This search asks which pressure gives MgAlNi6C2 (P4/mmm) a lattice parameter a of 3.77 Å, within 0.01 Å. The calculations are done with PBE in SIESTA 5.4.2. Runs can be done at 0, 5, 10 and 15 GPa, but not at any setting in between or beyond.

The first run, at 15 GPa, gives 3.71 Å. Physics helps here: pressure usually shortens the lattice parameters. As the current value is too low, we move to 5 GPa. The result is 3.77 Å. That is close enough to the target of 3.77 Å, so the search ends after two runs.